## Finding the strain along [001] under uniaxial stress that gives SiO2 (rutile) the mean nearest-neighbour distance we want

For SiO2 (rutile), we look for the strain along [001] under uniaxial stress that brings the mean nearest-neighbour distance to 1.7469 Å, within 0.0030 Å. Each run uses PBE in VASP. The runs are limited to -3, -1.5, 0, +1.5 and +3 %, and nothing in between.

We begin with 0 %, which gives 1.7752 Å. Right now we are too high. Here the physics helps: stretching a crystal usually moves its atoms apart. That points us to -1.5 %, which gives 1.7615 Å.

Fitting a straight line to the last two results, we land at roughly -3.1 %. The closest setting is -3 %, and there we get 1.7482 Å. That falls inside the tolerance around the target, and we are done after three runs.